Locating a wanted mean nearest-neighbour distance among crystals of the WC type

Calculations with MACE-MPA-0 in MACE 0.3.16 search 13 crystals of the WC type for a mean nearest-neighbour distance of 2.401 Å, within 0.050 Å, one candidate at a time.

For every candidate, the mean atomic mass is available beforehand and appears in the table below.

```
candidate	mean atomic mass (u)
WN	99
LuTe	151
TiTe	88
CrN	33
InN	64
MoN	55
TiAu	122
InCu	89
TiS	40
InSb	118
MnFe	55
TiAl	37
ErSc	106
```

The search draws on a trend among crystals of the WC type: in earlier results, those with a higher mean atomic mass mostly show a larger mean nearest-neighbour distance.

1. The first candidate is TiAu, and its mean nearest-neighbour distance is 2.856 Å.
2. Too high, so we pick a crystal with a lower mean atomic mass. The choice is TiTe, at 88 u, which gives 2.794 Å.
3. That is too high, so the next candidate has a lower mean atomic mass: MoN, at 55 u. It gives 2.172 Å.
4. A linear estimate calls for a mean atomic mass of about 67 u. The nearest candidate still untried is InN, at 64 u, and its result is 2.372 Å.

The search therefore ends with this crystal, after four runs.